**Search for a target melting point among crystals that contain selenium**

The melting point of 10 crystals that contain selenium is calculated one candidate at a time, with PBEsol in VASP 6.6.1, until one comes within 60 K of 722 K. Melting points come from a machine-learned potential, with a correction to PBEsol.

Earlier calculations give the following values of formation energy for the candidates.

```json
[
  {"candidate": "Rb2Se", "structure": "antifluorite", "formation energy (eV/atom)": -1.06},
  {"candidate": "Cu2ZnSnSe4", "structure": "I-42m", "formation energy (eV/atom)": -0.37},
  {"candidate": "SrSe", "structure": "rock salt", "formation energy (eV/atom)": -2.07},
  {"candidate": "PbSe", "structure": "rock salt", "formation energy (eV/atom)": -0.54},
  {"candidate": "CdAg2SnSe4", "structure": "I-42m", "formation energy (eV/atom)": -0.29},
  {"candidate": "GaCuSe2", "structure": "I-42d", "formation energy (eV/atom)": -0.46},
  {"candidate": "Ag2HgSnSe4", "structure": "I-42m", "formation energy (eV/atom)": -0.20},
  {"candidate": "Cu2HgSnSe4", "structure": "I-42m", "formation energy (eV/atom)": -0.26},
  {"candidate": "CdCu2SnSe4", "structure": "I-42m", "formation energy (eV/atom)": -0.34},
  {"candidate": "BaSe", "structure": "rock salt", "formation energy (eV/atom)": -2.03}
]
```

For crystals that contain selenium, a higher formation energy has in earlier results usually been accompanied by a lower melting point. The next candidate was selected accordingly.

For the first candidate, Rb2Se, the melting point comes out as 924 K.

Since the result is too high, PbSe is chosen next for its higher formation energy of −0.54 eV/atom. Its calculated value is 1274 K.

The result for PbSe moved away from the target, contrary to the rule of thumb, so the formation energy does not alone determine the outcome. The search continues. Since the result is too high, Ag2HgSnSe4 is chosen next for its higher formation energy of −0.20 eV/atom. Its calculated value is 600 K.

A straight line through the last two results puts the target at a formation energy of about −0.26 eV/atom. Of the remaining candidates, Cu2HgSnSe4 comes nearest, with −0.26 eV/atom, and gives 709 K.

As the result lies within the tolerance, the search ended with this crystal.